Search among films with (100) faces for a crystal with the wanted work function

Which of 15 films with (100) faces has a work function of 3.8 eV, within 0.1 eV? We calculate the work function for one candidate at a time with PBE in Quantum ESPRESSO.

The following table lists the mean nearest-neighbour distance for each candidate, taken from earlier calculations.

```
candidate,crystal structure,film,mean nearest-neighbour distance (Å)
MoP2(100),C2/m,3.7 Å,2.4394
Ir3Te4Se2(100),–,"10 Å, Se at the surface",2.5792
VCoNiSi6(100),I4mm,3.6 Å,2.3493
CaAg2P2(100),I4/mmm,4.2 Å,2.5197
PdSn2Pb2(100),P2/c,18.1 Å,2.8552
TiSi(100),Pnma,13.1 Å,2.4677
MnO2(100),rutile,11.1 Å,1.8636
BaNiCuAs2(100),I-4m2,6.3 Å,2.5460
Pt2SiGe(100),Pmn2_1,7.3 Å,2.4185
CaNi2As2(100),I4/mmm,4.1 Å,2.3983
VMnO4(100),Cmmm,9.5 Å,1.8496
CoNiSiGe(100),P2_1,13.7 Å,2.3367
TiMoSi2(100),Pmn2_1,4.0 Å,2.5130
Rh3SiGe2(100),–,"9 Å, Si at the surface",2.4150
RuWN(100),P4/nmm,4.2 Å,2.0127
```

Among films with (100) faces, a larger mean nearest-neighbour distance mostly goes with a smaller work function, according to earlier results. The search uses this to choose among the candidates. First, we calculate MnO2(100) and obtain 6.9 eV. The result lies above the target. We move to a larger mean nearest-neighbour distance and take Ir3Te4Se2(100) (2.5792 Å), which yields 5.1 eV. This is too high, so the next candidate has a larger mean nearest-neighbour distance: PdSn2Pb2(100), at 2.8552 Å. It gives 3.8 eV. That identifies the crystal in question, which ends the search after three runs.